# Finding the share of Mo replaced by W that gives MoSe2 (single layer) a chosen electron affinity

The question is which share of Mo replaced by W brings the electron affinity of MoSe2 (single layer) to 3.820 eV, within 0.010 eV. Calculations with WC in SIESTA 5.4.2 answer it. The geometries are PBEsol-relaxed. The set of possible settings is limited to 0, 25, 50, 75 and 100 %.

The search starts at 100 %. The result is 3.537 eV.

The first setting lay at the edge of the range. The resulting value was too low. The search could only continue in one direction. It continued with 75 %. The value there is 3.671 eV.

A straight line through the last two runs reaches the target near 47 %. The nearest available setting is 50 %. It gives 3.752 eV.

Fitting a straight line to the last two points puts the target at about 29 %. The run at 25 %, the nearest option, gives 3.815 eV.

This is close enough to 3.820 eV. The search is complete.